The target is a density of 3.949 g/cm³ for Si6SnC7 (R3m), within 0.007 g/cm³. The setting to vary is the strain along [0001] under uniaxial stress. Each run uses PET-MAD-S 1.6+D3(BJ) in UPET 0.3.1. Only the following settings can be computed: -2.4, -1.2, 0, +1.2 and +2.4 %.

The search begins at 0 %. This gives 3.987 g/cm³.

The value so far is too high. We know that stretching a crystal usually lowers its density. The next setting is therefore +1.2 %. It gives 3.951 g/cm³.

This is close enough. The search is complete after two runs.